## Finding the strain along [100] under uniaxial stress at which Al4GaInN6 (Cm) reaches a target band gap

The band gap of Al4GaInN6 (Cm) is to be brought to 2.389 eV, within 0.006 eV, by choosing the strain along [100] under uniaxial stress. The calculations use VASP with PBEsol. Calculations can be done at -2.25, -1.5, -0.75 and 0 % and at no other setting.

The first run, at -0.75 %, gives 2.317 eV.

This is too low, and one run does not show which way to go, so a second run is made at -2.25 %. It gives 2.392 eV. This agrees with 2.389 eV to within the tolerance, and the search is complete.